### Finding the biaxial strain in the (001) plane at which Li3Ag3Sn2 (Pmm2) reaches a target strain normal to the plane

For Li3Ag3Sn2 (Pmm2), the biaxial strain in the (001) plane is sought at which the strain normal to the plane comes to −0.914 %, with a tolerance of 0.200 %. Each run is a PBEsol calculation in VASP. Calculations are available only at -2, -1, +1 and +2 %.

A first calculation at −2 % yields 1.992 %.

So far the value is too high. It is known that a crystal that is stretched in a plane usually gets thinner across it. The next run accordingly used −1 % and obtained 0.967 %.

From a linear estimate through the last two points, the target lies at about +0.8 %. The next run therefore uses +1 % and gives −0.887 %.

With this result inside the tolerance, the search is complete.

All runs described in this section are collected in the following table, in the order in which they were performed.

| strain (%) | normal strain (%) |
|---|---|
| −2 | 1.992 |
| −1 | 0.967 |
| 1 | −0.887 |